Search over pressure for a given maximum zone-centre phonon frequency without LO shift of SrHfO3 (cubic perovskite)

Task: set the pressure so that the maximum zone-centre phonon frequency without LO shift of SrHfO3 (cubic perovskite) is 599 cm⁻¹, within 3 cm⁻¹. Method: PBE. Program: VASP. The available settings are 0, 2, 4 and 8 GPa. No other setting can be run.

Run 1 is at 0 GPa. It gives 567 cm⁻¹.

The value from the first run is too low. That run used an extreme setting, so only one direction is left. We take 4 GPa next. The result is 599 cm⁻¹. The run at 4 GPa gives 599 cm⁻¹. This meets the target of 599 cm⁻¹. Total: two runs.